The task is to pick out, from 9 crystals that contain sulfur, one that has a band gap of 0.9 eV within 0.1 eV. We calculate the band gap for a single candidate at a time with OFR2, run in VASP. For these calculations we started from crystal structures that had been relaxed with HSE06. Before calculating anything, we collect the known mean atomic mass of every candidate in a table.

| candidate | structure | mean atomic mass (u) |
|---|---|---|
| Bi2SO2 | Pnnm | 96.40 |
| Be2Cd3Se4S | I-4m2 | 70.32 |
| AlGa3Ag4S8 | C2 | 57.76 |
| InS | I4/mmm | 73.44 |
| Zn6Te5S | P31m | 88.53 |
| GaCuS2 | I-42d | 49.35 |
| ZnS | wurtzite | 48.72 |
| Zn6TeS5 | P31m | 56.68 |
| Mg2CdSeS2 | Cmc2_1 | 50.69 |

To choose among the candidates, we rely on earlier results for crystals that contain sulfur. In those, a higher mean atomic mass has mostly been accompanied by a smaller band gap.

For Zn6Te5S, the first candidate, the result is 1.2 eV.

Since the result is too high, the next candidate should have a higher mean atomic mass. Bi2SO2, at 96.40 u, gives 1.0 eV.

This crystal therefore meets the target of 0.9 eV within the tolerance, and the search stops after two runs.